# A search over the share of Cu replaced by Zn for the lattice parameter a of CuBS2 (I-42d)

At which share of Cu replaced by Zn does the lattice parameter a of CuBS2 (I-42d) come to 4.998 Å, within 0.002 Å? This is determined here with r2SCAN calculations carried out in the unnamed plane-wave code. The calculations are possible at the settings 0, 6.25, 10 and 25 % and at no others.

The search begins at 25 %, where the result is 5.026 Å.

The search began at one of the two extreme settings, and the value obtained there was too high. This leaves only the settings on a single side as options, and 10 % was run next. It gave 5.003 Å.

By a linear estimate from the two most recent runs, the target lies at about 6.7 %. The calculation at the nearest available setting, 6.25 %, gives 4.991 Å.

Between the neighbouring settings 6.25 % and 10 %, the result passes through the target of 4.998 Å, but neither setting itself lies within the tolerance. A straight line between their results suggests the target would be reached at about 8.4 %. The closest actual result is that of 10 %, namely 5.003 Å.